We searched 11 crystals that contain niobium for one with a density of states near the Fermi level of 0.12 states/eV per atom (within 0.03 states/eV per atom). Candidates were calculated one after another with PW91 in VASP.

Values of volume per atom for all candidates were available from earlier calculations:

```json
[
  {"candidate": "Nb2Hg", "structure": "P6_3/mmc", "volume per atom (Å³)": 18.98},
  {"candidate": "NbMo", "structure": "R-3m", "volume per atom (Å³)": 17.51},
  {"candidate": "NbRh", "structure": "NiAs type", "volume per atom (Å³)": 18.24},
  {"candidate": "Nb2InC", "structure": "P6_3/mmc", "volume per atom (Å³)": 16.02},
  {"candidate": "Na2NbZnO4", "structure": "P-6m2", "volume per atom (Å³)": 14.41},
  {"candidate": "NbSi2", "structure": "P6_222", "volume per atom (Å³)": 14.89},
  {"candidate": "TaNb3W4", "structure": "Cmmm", "volume per atom (Å³)": 17.08},
  {"candidate": "NbW5", "structure": "Cmmm", "volume per atom (Å³)": 16.49},
  {"candidate": "NbAl6W", "structure": "Cmmm", "volume per atom (Å³)": 15.59},
  {"candidate": "Nb2CuRu", "structure": "P4/mmm", "volume per atom (Å³)": 15.85},
  {"candidate": "NbGa3", "structure": "I4/mmm", "volume per atom (Å³)": 16.12}
]
```

We used a trend from earlier results for crystals that contain niobium: those with a larger volume per atom mostly have a higher density of states near the Fermi level.

For NbGa3, the first candidate, the result was 0.16 states/eV per atom.

Since the result was too high, we chose Nb2CuRu, with a smaller volume per atom (15.85 Å³). Its result was 0.84 states/eV per atom.

Against the rule of thumb, Nb2CuRu took the result further from the target. The volume per atom alone did not decide it, and we continued. Since the result was too high, we chose NbSi2, with a smaller volume per atom (14.89 Å³). Its result was 0.39 states/eV per atom.

The value was above the target. We moved to a smaller volume per atom and took Na2NbZnO4 (14.41 Å³), which gave 0.12 states/eV per atom.

This crystal met 0.12 states/eV per atom, which ended the search after four runs.